Calculations with LDA in GPAW are used to determine the biaxial strain in the (11-20) plane at which the minimum direct gap of Zn3SeS2 (P3m1) equals 1.208 eV, within 0.007 eV. All structures were relaxed with PBE before these calculations. Runs can be performed at -2.4, -1.2, 0, +1.2 and +2.4 %, and at no other setting.

At 0 %, the first run yields 1.184 eV. The value is too low. One run does not indicate the direction, so a second run follows at -2.4 %, giving 1.227 eV.

Linear estimation from the last two runs places the target near -1.3 %. The closest available setting, -1.2 %, gives 1.210 eV. The result agrees with the target of 1.208 eV within the tolerance, so no further runs were made.